Using the unnamed code and PBEsol, the effective hole mass of 8 crystals that contain zinc is calculated candidate by candidate until one reaches 1.89 mₑ within 0.04 mₑ. From earlier calculations we already have the minimum direct gap for every candidate:

```
candidate,structure,minimum direct gap (eV)
Mg2Zn2HgSe5,I-4m2,0.888
ZnIn2F4,I4/mmm,2.476
Mg2ZnCdSe4,I-42m,1.589
MgZn2Hg2Te5,I-4m2,0.337
Zn4PbS5,R3m,1.101
ZnCd2HgS4,Cm,0.343
ZnSi2SnO7,C2,3.230
ZnAlSbTe,R3m,1.095
```

Since earlier results for crystals that contain zinc show that a larger minimum direct gap mostly comes with a larger effective hole mass, the minimum direct gap serves as a guide.

For MgZn2Hg2Te5, the first candidate, the result is 0.11 mₑ. As the value falls short of the target, the next candidate should have a larger minimum direct gap. This is ZnSi2SnO7, at 3.230 eV, which gives 1.88 mₑ. With this crystal the search ends after two runs.